The volume per atom of InP (zinc blende) was calculated with GPAW at the SCAN level for several values of the biaxial strain in the (001) plane, until a value of 25.91 Å³ was reached within 0.05 Å³. Only the settings -2, -1, 0, +1 and +2 % could be sampled in the calculations.

The first calculation, performed at 0 %, yielded 25.44 Å³.

The value obtained so far was too low. Since stretching a crystal usually gives it more volume, the search moved to +2 %, which gave 25.89 Å³.

The deviation from the target of 25.91 Å³ is smaller than the tolerance, and the search was stopped at this point.